### How the strain along [0001] under uniaxial stress sets the maximum zone-centre phonon frequency without LO shift of GaAlAs2 (R3m)

In this example, the question is at which strain along [0001] under uniaxial stress the maximum zone-centre phonon frequency without LO shift of GaAlAs2 (R3m) reaches 359.26 cm⁻¹, within 0.70 cm⁻¹. To answer it, we run calculations with r2SCAN in VASP. You cannot pick any value you like here. Runs are possible at -1.5, -0.75, 0, +0.75 and +1.5 %, and at no other settings.

Starting at 0 %, the result is 363.85 cm⁻¹. Too high so far. One run is not enough to tell the direction, so the next calculation is at −0.75 %, giving 367.96 cm⁻¹. Next, we draw a straight line through the last two points. It meets the target near +0.84 %, so we run at +0.75 %, the closest setting, and get 359.72 cm⁻¹. This result is close enough to the target of 359.26 cm⁻¹, and the search stops here after three runs.

For reference, here are all the runs from this walkthrough, listed in the order they were carried out.

```
strain (%)  max. phonon at Γ, no LO shift (cm⁻¹)
0                                         363.85
−0.75                                     367.96
0.75                                      359.72
```